### Adjusting the biaxial strain in the (111) plane to set the band gap of CaF2 (fluorite)

At which biaxial strain in the (111) plane does the band gap of CaF2 (fluorite) reach 13.090 eV, within 0.010 eV? Calculations with GLLB-SC in GPAW answer this. Before these calculations were made, the structures were relaxed with PBEsol, a different method. We are restricted to the settings -1, 0, +1 and +2 %, since these are the only ones for which calculations can be run.

The first run, at 0 %, gives 13.046 eV.

Too low, then. To learn which way the value moves, a second run is made at -1 %, yielding 13.115 eV. The available settings do not allow the target of 13.090 eV to be met within the tolerance. The two neighbouring settings -1 % and 0 % bracket it, and -1 % comes nearer, with 13.115 eV. A straight line between their results meets the target at about -0.6 %.